The task is to identify which of 11 point defects in crystals that contain aluminium reaches a maximum gap near the Fermi level of 5.7 eV within 0.1 eV. Calculations with PBEsol in VASP treat one candidate at a time.

Earlier calculations give the distance to the site's neighbours of each candidate, listed in the following table.

```
candidate    crystal structure                      defect  mean distance to neighbours (Å)
Al2CdS4                 spinel  Cl-doped, cell of 28 atoms                           2.7092
ZnAlGaO4                  Imma  Li-doped, cell of 28 atoms                           1.9691
InAlN2                    P3m1   P-doped, cell of 36 atoms                           2.3391
Al7Sb3As2P2                R3m                    16.7% Si                           2.4578
ScAlN2                    R-3m   S-doped, cell of 28 atoms                           2.3572
AlGaSbAs                   R3m  Si-doped, cell of 28 atoms                           2.4006
Al7InN8                   P3m1                     3.12% C                           1.9387
AlF3                      R-3c   O-doped, cell of 32 atoms                           1.8467
AlGa3P4                  P-4m2                    16.7% Zn                           2.3351
Sc3Al2N5                  R-3m   S-doped, cell of 40 atoms                           2.3369
Mg3Al2O6                   R3m                     5.56% N                           1.9745
```

Within point defects in crystals that contain aluminium, earlier results link a larger distance to the site's neighbours to a smaller value of maximum gap near the Fermi level in most cases. The candidates are chosen accordingly.

1. The calculation for Al7InN8 with 3.12% C, taken first, yields 1.9 eV.
2. Because the result is too low, O-doped AlF3 is calculated next. Its distance to the site's neighbours of 1.8467 Å is smaller, and it yields 5.7 eV.

With this result the search for a crystal matching 5.7 eV is complete.